**The shortest interatomic distance of CoSi2 (Fm-3m) as a function of pressure: locating a target value**

The aim here is to find the pressure at which the shortest interatomic distance of CoSi2 (Fm-3m) comes to 2.308 Å, within 0.002 Å. Each step is a PBE calculation run in the unnamed plane-wave code. Calculations are available only at -2, -1, 0, 0.3, 1.5, 3, 5 and 10 GPa, so the answer has to be one of these settings.

We begin at 0 GPa and obtain 2.321 Å. Because pressure usually brings the atoms closer together and the current value is too high, the search moves to 5 GPa. The result there is 2.301 Å. Fitting a straight line to the last two runs puts the target at about 3.25 GPa. We take 3 GPa, as close as we can get, and find 2.309 Å. Since this is within the tolerance of the target value, the search is complete after three runs.